Here we search for the strain along [110] under uniaxial stress that brings the mean nearest-neighbour distance of ZrO2 (P4_2/nmc) to 2.074 Å within 0.001 Å, using PBE in GPAW 26.7.0. The available settings are 0, +1, +2 and +3 %, and no others can be used for a run.

We start at 0 % and obtain 2.072 Å. The current value is too low, and since stretching a crystal usually moves its atoms apart, we choose +1 % for the next run. It yields 2.075 Å. This matches the target of 2.074 Å within the tolerance, so the search stops after two runs.